Selection by formation energy from crystals of three elements

Target: formation energy of -1.50 eV/atom (tolerance 0.09 eV/atom). Candidates: 11 crystals of three elements. Method: RPBE, SIESTA, one candidate per run.

The mean nearest-neighbour distance of each candidate is known from earlier calculations:

```
candidate         structure  mean nearest-neighbour distance (Å)
TiTaAl6                Cmmm                                 2.72
NaLiHg                P-6m2                                 3.01
Rb2PtCl6              Fm-3m                                 2.66
TaNbC2               P4/mmm                                 2.25
RbNiF3     cubic perovskite                                 2.27
Sn2SN2             P6_3/mmc                                 2.33
ZrHfO4                P-4m2                                 2.08
YScN2                P4/mmm                                 2.38
AlGaO3                  R32                                 1.93
Zr3Ti2Si3          P6_3/mcm                                 2.72
BaGa4Ag3             P4/mmm                                 2.88
```

In earlier results for crystals of three elements, mean nearest-neighbour distance and formation energy mostly rise together: a larger mean nearest-neighbour distance means a higher formation energy. This informs which candidate is tried. The search starts with ZrHfO4, which gives -3.31 eV/atom. The result falls short of the target. The next choice, Rb2PtCl6, has a larger mean nearest-neighbour distance of 2.66 Å and gives -1.46 eV/atom. The crystal sought has been found, after two runs.